The aim is to find which of 12 crystals that contain antimony has a volume per atom of 30.20 Å³, within 0.70 Å³. The volume per atom is calculated for one candidate at a time, with SevenNet-0 in SevenNet 0.13.0.

The table below gives the known mean atomic mass for every candidate.

```
candidate	mean atomic mass (u)
InAlSb2 (P3m1)	96.3
GaInSbAs (I2_12_12_1)	95.3
MoSb2 (Pnnm)	113.2
V4Fe4BiSb3 (P-43m)	83.5
Ga3SbAsP (Cm)	72.8
ScGeSbTe4 (I-4m2)	107.1
CuSbSeO (R3m)	70.1
YPtSb (half-Heusler)	135.2
Mg3SbN (Pm-3m)	41.7
AlIn5Sb6 (Cm)	111.0
BiSbO4 (C2/c)	65.8
Ga4Sb2AsP (Cm)	78.5
```

Among crystals that contain antimony, a higher mean atomic mass mostly goes with a larger volume per atom, as earlier results show. The search uses this to choose the next candidate.

The search starts with Ga4Sb2AsP, which gives 25.69 Å³.

Being below the target, this calls for a candidate with a higher mean atomic mass. GaInSbAs, at 95.3 u, gives 29.78 Å³.

With this result, the target of 30.20 Å³ is met within the tolerance. The crystal sought has thus been found.